A chosen band gap sought among crystals that contain selenium

Sought among 13 crystals that contain selenium: a band gap of 3.56 eV, within 0.10 eV. Candidates are calculated one at a time with r2SCAN+rVV10 in VASP. Structures were relaxed beforehand with r2SCAN.

Already known mean atomic mass per candidate:

| candidate | structure | mean atomic mass (u) |
|---|---|---|
| CaSe | zinc blende | 60 |
| MgSe | zinc blende | 52 |
| ZnIn4CdSe8 | C2 | 91 |
| CdCu2SiSeS3 | Cm | 55 |
| CdSe | zinc blende | 96 |
| GaInTeSe | Fmmm | 98 |
| NaCu4Se3 | P4/mmm | 64 |
| CdCu2SiTe3Se | Cm | 91 |
| CaY4CdSe8 | F-43m | 81 |
| Hf2Te3Se | Pm | 136 |
| Cd2TeSe | Pmn2_1 | 108 |
| K6NbSbSe8 | R3 | 68 |
| MgCdSe2 | R3m | 74 |

For crystals that contain selenium, earlier results link a higher mean atomic mass mostly to a smaller band gap. The choice of candidates follows this.

The first candidate, Hf2Te3Se, gives 0.00 eV. Since the target is undershot, the next candidate is CaSe, whose mean atomic mass is lower at 60 u, and it returns 3.59 eV. Match found after two runs: this crystal meets 3.56 eV within tolerance.